I am searching for the biaxial strain in the (001) plane that brings the in-plane stress of Sc3AlN4 (Cmmm) to −6.139 GPa, within 0.800 GPa. Each run is a PET-OMAD-S calculation in UPET. For this, I am restricted to runs at -1.6, -0.8, +0.8 and +1.6 %.

The first run, at +0.8 %, gives 3.752 GPa. The current value is too high, and more stretching needs more tensile stress. That points me to −0.8 %, which came out at −3.853 GPa. Drawing a straight line through the last two points puts the target near −1.28 %. At −1.6 %, the nearest available, the result is −7.996 GPa. Neither −1.6 % nor −0.8 % gets within tolerance of the target, although −6.139 GPa lies between their results and they are adjacent settings. I note −1.6 % as the closest, with −7.996 GPa. A straight line through both results crosses −6.139 GPa at about −1.24 %.